The task is to find the pressure at which RuO2 (rutile) has a lattice parameter c of 3.100 Å, to within 0.001 Å. Calculations with PET-MAD-S 1.6, performed in UPET, provide the answer. Each run must use one of the following settings: 0, 1.5, 3 and 4.5 GPa.

At 0 GPa, the calculation yields 3.111 Å.
Because the current value is too high and pressure usually shortens the lattice parameters, the setting is moved accordingly. The run at 1.5 GPa gives 3.108 Å.
A straight line through the last two runs reaches the target at about 5.5 GPa. The nearest available setting is 4.5 GPa, which gives 3.100 Å.
This result lies within the tolerance of the target, and the search ends here.